The question is at which biaxial strain in the (001) plane the Fermi velocity of LuH2 (fluorite) reaches 6.94 ×10⁵ m/s. A tolerance of 0.01 ×10⁵ m/s is allowed. Calculations with LDA (VWN)+SOC in FLEUR MaX-R8.1 answer it. The crystal structures were relaxed beforehand with PBEsol. Only the following settings can be computed: 0, +0.75, +1.5 and +2.25 %.

The search begins at 0 %. This gives 7.00 ×10⁵ m/s. An extreme setting was tried first. The value there is too high. Only one direction is left open. Setting +0.75 % is run next. It yields 6.97 ×10⁵ m/s. A straight line through the last two runs reaches the target at about +1.50 %. The nearest available setting is +1.5 %. It gives 6.94 ×10⁵ m/s. This is close enough. The search is complete after three runs.